Task: among 13 crystals of space group P-3m1, find one with a minimum direct gap of 0.7 eV (tolerance 0.1 eV). Method: r2SCAN, in GPAW, one candidate per run. All structures were first relaxed with rev-vdW-DF2. Known in advance, the mean atomic mass of every candidate:

| candidate | mean atomic mass (u) |
|---|---|
| Lu2Ge2Te5 | 126 |
| Sc2GeSb2S7 | 53 |
| GeBi4Te7 | 150 |
| Ga2Cd2O5 | 49 |
| Ga2Ge2O5 | 41 |
| ZrSnSe4 | 88 |
| CdH2O2 | 29 |
| In2Ge2O5 | 51 |
| Ge2Sb2S5 | 61 |
| WMoTe3Se | 124 |
| Sc2Ge2Se5 | 70 |
| SiSnC2 | 43 |
| BSbN2 | 40 |

Among crystals of space group P-3m1, a higher mean atomic mass has mostly gone with a smaller minimum direct gap in earlier results. The choice of candidate follows this trend.

First candidate: CdH2O2, with a minimum direct gap of 2.5 eV. Too high. Next candidate, higher in mean atomic mass: GeBi4Te7 (150 u), with 0.6 eV. The result matches the target 0.7 eV, so this is the crystal looked for. The search stops after two runs.